For Hf2TiN3 (C2/m), which strain along [001] under uniaxial stress gives a density of 11.385 g/cm³, within 0.010 g/cm³? We answer this with calculations in UPET 0.3.1, using PET-OMAD-S. The choice of settings is limited to 0, +1.2, +2.4 and +3.6 %, and no further values can be calculated.

At 0 %, the starting point, the result is 11.515 g/cm³.

So far the result is too high. Given that stretching a crystal usually lowers its density, the setting on the side indicated is +1.2 %, and it yields 11.450 g/cm³.

A linear estimate from the last two runs puts the target at roughly +2.4 %. We therefore run at +2.4 %, the closest available setting, and obtain 11.384 g/cm³.

This meets the target. The setting sought is +2.4 %, where the value is 11.384 g/cm³, and three runs were needed to find it.

Taken together, the runs form the table below, arranged in the order in which they were made.

| strain (%) | density (g/cm³) |
|---|---|
| 0 | 11.515 |
| 1.2 | 11.450 |
| 2.4 | 11.384 |